The question is at which share of In replaced by Al the lattice parameter c of In2SbAs (P-4m2) reaches 5.90 Å, within 0.02 Å. It is answered by calculations with LDA in VASP. At settings other than 0, 25, 50, 75 and 100 %, no runs could be done.

At 75 %, the first calculation yields 5.97 Å. This value is too high. Since a single run does not indicate in which direction to proceed, a second run is made at 25 %. It gives 6.16 Å. A straight line fitted through the two latest points meets the target near 93 %. The closest setting available, 100 %, yields 5.89 Å. Since this value satisfies the tolerance, the search terminates after three runs.

For reference, the complete sequence of runs is given below.

| share replaced (%) | c (Å) |
|---|---|
| 75 | 5.97 |
| 25 | 6.16 |
| 100 | 5.89 |